Exercise: at which pressure does the minimum direct gap of ScTaO4 (P-4m2) reach 3.080 eV, within 0.004 eV? We answer this with calculations using PBE in PySCF. All structures were first relaxed. This was done with PBEsol. Only the following settings can be computed: 0, 3, 6 and 9 GPa.

The first setting is 0 GPa. The value there is 2.991 eV.

Since the first run sits at the end of the range and gives a value that is too low, only one direction is open. We try 3 GPa. This gives 3.021 eV.

Fit a straight line to the last two points. The target falls at about 8.9 GPa. So the next run is at 9 GPa. It gives 3.079 eV.

This meets the target of 3.080 eV within the tolerance. The search took three runs.